Using rev-vdW-DF2 in Quantum ESPRESSO 7.5, runs at several settings of biaxial strain in the (010) plane are made until the volume per atom of BN (Fmm2) lies within 0.06 Å³ of 9.29 Å³. At settings other than -3, -1.5, 0, +1.5 and +3 %, no runs are possible.

Starting at 0 %, the result is 8.98 Å³. So far the result is too low, and stretching a crystal usually gives it more volume. This points to +1.5 % as the next setting. It gives 9.26 Å³. Since this lies within the tolerance of the target value, no further runs are needed.